The target is an in-plane stress of 4.39 GPa for ScInN2 (R3m), with a tolerance of 0.40 GPa. The setting varied is biaxial strain in the (0001) plane. Each run is a PBEsol calculation in Quantum ESPRESSO. Only -1.6, -0.8, +0.8 and +1.6 % can be used as settings.

First run: -4.52 GPa at -1.6 %.

The last result was too low. The choice of the next setting follows from the fact that more stretching needs more tensile stress. That setting is +0.8 %. It yields 2.13 GPa.

By a straight line through the last two results, the target lies at about +1.62 %. +1.6 % is the nearest setting that can be used. It gives 4.17 GPa.

The result meets the target within the tolerance. No further runs are needed.